At what pressure does the lattice parameter a of TiTaSi4 (F222) equal 4.772 Å to within 0.007 Å? This is determined by MACE-MPA-0 calculations in MACE. Only the settings 0, 4, 8, 12 and 16 GPa can be computed.

At 0 GPa the calculation yields 4.795 Å. It is known that pressure usually shortens the lattice parameters. With the present value too high, the next run uses 4 GPa and gives 4.758 Å. The target 4.772 Å is bracketed by the results for the adjacent settings 0 GPa and 4 GPa, and neither result is within the tolerance. Of the two, 4 GPa comes closer, at 4.758 Å. Interpolating linearly, the target would be reached near 2.5 GPa.